The mean nearest-neighbour distance of MgZnCd4Se6 (Pm) is to reach 2.414 Å, within 0.004 Å, by choice of the share of Se replaced by S. Runs use LDA in VASP 6.6.1. The available settings are limited to 0, 16.7, 50, 83.3 and 100 %.

A first run at 16.7 % yields 2.496 Å. The result lies above the target, and a single run gives no direction. The run at 0 % gives 2.528 Å. A straight line through the last two runs reaches the target at about 59 %. The nearest available setting, 50 %, gives 2.454 Å.

Taking the last two runs as a straight line, the target falls at about 77 %. The closest setting available, 83.3 %, yields 2.424 Å. A linear estimate through the last two results gives about 94 %. Nearest available is 100 %: 2.413 Å. This meets the target within the tolerance. The search ends after five runs.